This search looks for the strain along [001] under uniaxial stress that gives SiGe3Sn2N8 (Cm) a band gap of 1.061 eV, with a tolerance of 0.010 eV. All runs use PBEsol in GPAW 26.7.0. Runs are available only at -2.4, -1.2, 0, +1.2 and +2.4 %.

The search starts at 0 %, which gives 1.153 eV.

Since the value is too high and its trend unknown, the next run goes to +1.2 % and gives 1.064 eV.

The value is close enough to the target, so no further run is needed. The search took two runs.